Which of 10 films with (11-20) faces has an ionisation energy of 5.41 eV, within 0.09 eV? To find out, the ionisation energy is calculated with r2SCAN+D3(BJ)-ATM in the unnamed code for one candidate at a time. Values of the band gap, known from earlier calculations, are available for all candidates and are gathered below.

| candidate | crystal structure | film | band gap (eV) |
|---|---|---|---|
| KCaCO3F(11-20) | P-6m2 | 5.2 Å | 4.708 |
| MgZnO2(11-20) | R-3m | 4.5 Å | 0.481 |
| LaAlO3(11-20) | R-3c | 10.7 Å | 4.259 |
| AlGaInP3(11-20) | P3m1 | 9.9 Å | 1.364 |
| KBrO3(11-20) | R3m | 14.8 Å | 4.381 |
| CsCd4P3(11-20) | R-3m | 10.9 Å | 0.444 |
| Ca2NCl(11-20) | R-3m | 9.0 Å | 1.420 |
| AlInSbAs(11-20) | P3m1 | 19.7 Å | 0.859 |
| Ga2SbP(11-20) | R3m | 4.1 Å | 1.743 |
| GaIn4P5(11-20) | R3m | 6.1 Å | 0.880 |

In the search that follows, one guide is the trend seen earlier for films with (11-20) faces: where the band gap is larger, the ionisation energy is mostly higher as well.

For CsCd4P3(11-20), the first candidate, the calculation gives 4.10 eV. Since the value falls short of the target, the search moves to Ca2NCl(11-20), whose band gap of 1.420 eV is larger. Its result is 2.92 eV. Against expectation, the calculation for Ca2NCl(11-20) leads away from the target. Since the band gap does not account for everything, more candidates have to be tried. Since the value falls short of the target, the search moves to KCaCO3F(11-20), whose band gap of 4.708 eV is larger. Its result is 5.96 eV. Drawing a straight line through the last two points, one expects the target at a band gap of roughly 4.113 eV. The nearest remaining crystal is LaAlO3(11-20), with 4.259 eV, which yields 6.46 eV. The result for LaAlO3(11-20) moved away from the target, against the rule of thumb, so the band gap is evidently not all that counts. The search therefore continues. With the last value too high, Ga2SbP(11-20) is taken next, as its band gap (1.743 eV) is smaller. The calculation yields 5.39 eV. The crystal sought is therefore this one, found within the tolerance of the target after five runs.